Locating a chosen surface energy among films with (101) faces that contain oxygen

This section searches 9 films with (101) faces that contain oxygen for a crystal with a surface energy of 0.671 J/m², to within 0.030 J/m². Each candidate in turn is calculated in SevenNet with SevenNet-l3i5.

The table that follows lists the mean nearest-neighbour distance of each candidate, taken from earlier calculations.

| candidate | crystal structure | film | mean nearest-neighbour distance (Å) |
|---|---|---|---|
| La2TeO2(101) | I4/mmm | 7.9 Å | 2.500 |
| HfO2(101) | P4_2/nmc | 5.8 Å | 2.062 |
| Ca3Cu2Cl2O4(101) | I4/mmm | 3.8 Å | 2.213 |
| SnO2(101) | rutile | 10.7 Å | 2.052 |
| MgTaNbO6(101) | P-42_1m | 8.4 Å | 1.922 |
| HfTaO4(101) | P4/mmm | 8.6 Å | 2.078 |
| CuO(101) | P4_2/mmc | 10.3 Å | 1.891 |
| Bi2SeO2(101) | I4/mmm | 3.7 Å | 2.319 |
| Bi2TeO2(101) | I4/mmm | 7.6 Å | 2.409 |

Earlier results for films with (101) faces that contain oxygen show that those with a larger mean nearest-neighbour distance mostly have a lower surface energy. This trend guides the choice of candidates.

Calculated first, HfO2(101) has a surface energy of 1.009 J/m². With the last value too high, Ca3Cu2Cl2O4(101) is taken next, as its mean nearest-neighbour distance (2.213 Å) is larger. The calculation yields 0.670 J/m². This meets the target: Ca3Cu2Cl2O4(101) gives 0.670 J/m², after two runs in total.